**Search for a given elastic constant C12 among crystals that contain caesium**

The search looked for an elastic constant C12 of 9 GPa, within 1 GPa, among 14 crystals that contain caesium. Each candidate was calculated in turn in UPET at the PET-OMat-S+D3(BJ) level.

The formation energy of each candidate, known from earlier calculations, was as follows.

```
candidate,formation energy (eV/atom)
CsRbCa2I6 (P4/mmm),-1.860
CsCdP (P4/nmm),-0.354
Cs4MnAs2Cl12 (R-3m),-1.664
CsMgSb (P4/nmm),-0.583
CsTlICl (P4mm),-1.518
CsZnAs (P-6m2),-0.392
CsZnP (P-6m2),-0.391
CsNaPb2Br6 (P4/mmm),-1.369
CsPt2Te3 (R-3m),-0.538
Cs5SrCaP3 (I-4m2),-0.476
Cs2ZnPbBr6 (I4/m),-1.511
Cs2BrCl (R-3m),-2.130
CsKMnH6 (F-43m),-0.134
Cs2GePbI6 (Fm-3m),-1.193
```

The choice of candidates followed earlier results for crystals that contain caesium, in which a higher formation energy mostly came with a higher elastic constant C12. The first candidate was CsPt2Te3, whose elastic constant C12 came out as 23 GPa. The result was too high, so a crystal with a lower formation energy was taken next: Cs4MnAs2Cl12, whose formation energy is -1.664 eV/atom. It gave 10 GPa. As this crystal met the target of 9 GPa, it was taken as the result of the search.